Calculations with r2SCAN in the unnamed code, done one candidate at a time, were used to find which of 10 crystals that contain oxygen has a density of 6.04 g/cm³, within 0.20 g/cm³. Mean atomic mass is available for all candidates beforehand:

| candidate | mean atomic mass (u) |
|---|---|
| MgAl2O4 (R3m) | 20 |
| Sr3Ca3V4O14 (Cmmm) | 34 |
| HfTi3O8 (R-3m) | 38 |
| LaWO4 (Cmmm) | 64 |
| ScBO3 (R-3c) | 21 |
| Ba2CaTi4PbO12 (Fmm2) | 45 |
| Zr2TiSnO8 (Pmma) | 40 |
| ZrHf3O8 (Cmmm) | 63 |
| BaTiO3 (Amm2) | 47 |
| TaNbH2O6 (R3) | 37 |

Previous results for crystals that contain oxygen say that a higher mean atomic mass mostly means a higher density, at least within this group. The search relies on that.

The calculated density of Zr2TiSnO8, the first candidate, is 5.46 g/cm³.

Since the value is too low, a higher mean atomic mass is needed. Ba2CaTi4PbO12, with 45 u, gives 6.00 g/cm³.

That is close enough to 6.04 g/cm³ to be within the tolerance, so this crystal is the one sought.